We determine the biaxial strain in the (0001) plane for which the in-plane stress of Ru4Mo (P-6m2) comes to -6.269 GPa, within 1.000 GPa, by a sequence of calculations with PBEsol in VASP 6.6.1. At settings other than -2, -1, +1 and +2 %, no runs could be done.

The first run, at +1 %, gives 6.156 GPa.
It is known that more stretching needs more tensile stress. With the current value too high, the search therefore moves to -1 %, where the result is -6.926 GPa.
This result is close enough to the target of -6.269 GPa, so the search stops here, after two runs in total.